At what volume per atom does As (fcc) reach a pressure of −1.4 GPa, to within 0.7 GPa? I run LDA calculations in VASP 6.6.1 to answer that. I can run the calculations at 16.599, 16.694, 17.42, 18.146, 18.872 and 20.324 Å³ and at no other settings.

Starting at 18.146 Å³, I get a value of 0.3 GPa. So far the value comes out too high. I choose 20.324 Å³ next because a smaller volume means a higher pressure, and it gives −8.4 GPa. A straight line through the last two runs reaches the target at about 18.572 Å³. The nearest setting available is 18.872 Å³, and it gives −3.2 GPa. Although −1.4 GPa falls between the results for the neighbouring settings 18.146 Å³ and 18.872 Å³, neither of them comes within the tolerance, so the search ends without a match. Of the two, 18.146 Å³ comes closest with 0.3 GPa, and interpolating linearly between them puts the target near 18.499 Å³.